Calculations with PET-OMat-S in UPET 0.3.1 are used to find at which share of Hf replaced by W the distance to the site's neighbours of HfO2 (P4_2/nmc) equals 2.138 Å, within 0.004 Å. Calculations are available only at 0, 6.25, 12.5 and 25 %.

The search begins at 12.5 %, which gives 2.107 Å. The result lies below the target. Since one run cannot show the direction, a second one is made at 6.25 %. It yields 2.103 Å. Since the value moved away from the target, a run on the other side is made at 25 %. It yields 2.139 Å. This meets the target: at 25 % the value is 2.139 Å, close enough to 2.138 Å. The search took three runs. An interpolation between runs places exactly 2.138 Å at about 24.61 %.